This search looked for the pressure that brought the band gap of NbBiC2 (P6_3mc) to 0.260 eV, with a tolerance of 0.006 eV, using PBE+D3(BJ) in VASP 6.6.1. The set of settings at which runs could be made was restricted to 0, 0.5, 1 and 2 GPa.

The first run, at 0 GPa, gave 0.326 eV. A value that was too high came from the first run, which had used the setting at the end of the range. The search therefore continued with 0.5 GPa on the only side left, and this run gave 0.292 eV. A straight line through the last two runs reached the target at about 0.97 GPa. The nearest setting available was 1 GPa, which gave 0.262 eV. The tolerance was met at this point, and the search ended.